# Finding the pressure that gives B4AsP2N (Amm2) a desired mean nearest-neighbour distance

For B4AsP2N (Amm2), the pressure is sought at which its mean nearest-neighbour distance comes to 1.778 Å, within 0.002 Å, by means of PET-OMat-S calculations performed with UPET. Calculations are available only at 0, 4, 8 and 12 GPa, so the answer can be given only in terms of these settings.

The first setting tried is 0 GPa, which gives 1.801 Å. It is established that pressure usually brings the atoms closer together. As the value found up to this point is too high, the search continued at 8 GPa, where the calculation gave 1.777 Å. The result is thus within the tolerance, which concludes the search after two runs.